We search 11 crystals that contain ruthenium for one with a mean nearest-neighbour distance of 2.64 Å to within 0.02 Å, running HSE12s calculations in the unnamed plane-wave code one candidate at a time. The table below gives the known mean atomic mass of each candidate.

```
candidate,mean atomic mass (u)
V2Ir3Ru3 (R-3m),123
VRuGe (P-6m2),75
NbRuGe (P-6m2),89
RuMoGe (P-6m2),90
RuO2 (rutile),44
RuS2 (rutile),55
Al3NiRu2 (P4/mmm),57
Al4Co2RhRu (I4/mmm),54
Sr2CaRuO6 (I4/m),41
TaRuGe (P-6m2),118
Al4Co2AgRu (I4/mmm),54
```

Earlier results for crystals that contain ruthenium show that those with a higher mean atomic mass mostly have a larger mean nearest-neighbour distance. We use this to guide the choice. We start with Al4Co2AgRu, whose mean nearest-neighbour distance comes out as 2.46 Å. We need to go up, so we try a higher mean atomic mass: VRuGe at 75 u, which gives 2.51 Å. Too low. We move to RuMoGe, whose mean atomic mass is higher at 90 u, and get 2.54 Å. Since the result is below the target, we pick a crystal with a higher mean atomic mass, namely TaRuGe (118 u). It gives 2.58 Å. With the result below the target, the next choice is V2Ir3Ru3, which has a higher mean atomic mass of 123 u. Its result is 2.65 Å. That lies close enough to 2.64 Å, so this is the crystal the search was meant to find.